The question considered is which biaxial strain in the (0001) plane brings the mean nearest-neighbour distance of La2ScAlO6 (R-3) to 2.0472 Å, with a tolerance of 0.0020 Å. It is answered by PBEsol calculations in VASP. The search is restricted to the computed settings, namely -2, -1, 0, +1 and +2 %.

At 0 %, the initial calculation yields 2.0241 Å.

As stretching a crystal usually moves its atoms apart, and the value obtained so far was too low, the search continued with +1 %. The result was 2.0358 Å.

On a straight line through the last two results, the target lies at approximately +2.0 %. At +2 %, the closest available setting, the value is 2.0480 Å.

As the result falls within the tolerance, the search is complete.